Crystals that contain aluminium and their band gaps: finding the one we needed

The search ran over 13 crystals that contain aluminium, looking for a band gap of 1.5 eV within 0.1 eV. Candidates were calculated one after another with PBE in GPAW 26.7.0. The table below gave the mean nearest-neighbour distance for every candidate, taken from earlier calculations.

```json
[
  {"candidate": "AlGa2BN4", "structure": "Amm2", "mean nearest-neighbour distance (Å)": 1.7619},
  {"candidate": "TiAlCoMo", "structure": "F-43m", "mean nearest-neighbour distance (Å)": 2.6620},
  {"candidate": "TaMnAlRh", "structure": "F-43m", "mean nearest-neighbour distance (Å)": 2.6428},
  {"candidate": "Al2HgTe4", "structure": "I-4", "mean nearest-neighbour distance (Å)": 2.6902},
  {"candidate": "AlGaAg2S4", "structure": "I-42m", "mean nearest-neighbour distance (Å)": 2.3671},
  {"candidate": "Al3NiPtIr", "structure": "P4mm", "mean nearest-neighbour distance (Å)": 2.5753},
  {"candidate": "AlFeBi2O6", "structure": "R3", "mean nearest-neighbour distance (Å)": 2.0091},
  {"candidate": "LuAlAu", "structure": "half-Heusler", "mean nearest-neighbour distance (Å)": 2.8237},
  {"candidate": "Al2Ir", "structure": "P4/mmm", "mean nearest-neighbour distance (Å)": 2.5662},
  {"candidate": "Al7As4P3", "structure": "C2", "mean nearest-neighbour distance (Å)": 2.4169},
  {"candidate": "TiAl", "structure": "CsCl type", "mean nearest-neighbour distance (Å)": 2.7587},
  {"candidate": "AlPO4", "structure": "P2_1", "mean nearest-neighbour distance (Å)": 1.5790},
  {"candidate": "Ga3AlAs4", "structure": "Pmm2", "mean nearest-neighbour distance (Å)": 2.4896}
]
```

For crystals that contain aluminium, earlier results suggested that when the mean nearest-neighbour distance was larger, the band gap was mostly smaller. That steered the choice.

1. The search began with Ga3AlAs4, at 0.5 eV.
2. With the result below the target, we chose Al7As4P3, which had a smaller mean nearest-neighbour distance at 2.4169 Å, and got 1.5 eV.

So Al7As4P3 met the target, at 1.5 eV.